The elastic constant C11 across crystals that contain zinc and the search for a target value

Among 12 crystals that contain zinc, which one reaches an elastic constant C11 of 138.2 GPa, within 5.0 GPa? We calculate the elastic constant C11 with SevenNet-0 in SevenNet, candidate by candidate. The following table lists the formation energy of the candidates. All values come from earlier calculations.

| candidate | formation energy (eV/atom) |
|---|---|
| ZnInNiAs (P3m1) | -0.1661 |
| Sc4ZnPb (P-6m2) | -0.3135 |
| Zn3TeS2 (P3m1) | -0.6383 |
| ZnAg2SiS4 (I-42m) | -0.4712 |
| Zn3SnO4 (P3m1) | -1.3192 |
| Sc4ZnCdO8 (F-43m) | -2.9012 |
| MgZn2Cd3O6 (P3m1) | -1.4115 |
| TiZn3 (Cu3Au type) | -0.2300 |
| Zn4CdO5 (I-4m2) | -1.3659 |
| Zn4SiGeO8 (I-4) | -1.8225 |
| Li2Zn3Te4 (P-43m) | -0.6612 |
| Mn3ZnGe2 (P6/mmm) | -0.0285 |

Earlier results on crystals that contain zinc help here. Where the formation energy is higher, the elastic constant C11 is mostly lower. The next candidate is chosen on this basis.

We start with Zn4SiGeO8. The result is 150.1 GPa. The last result is too high. So the next candidate has a higher formation energy: MgZn2Cd3O6, at -1.4115 eV/atom. It gives 134.8 GPa. This crystal is the one sought. The search took two runs.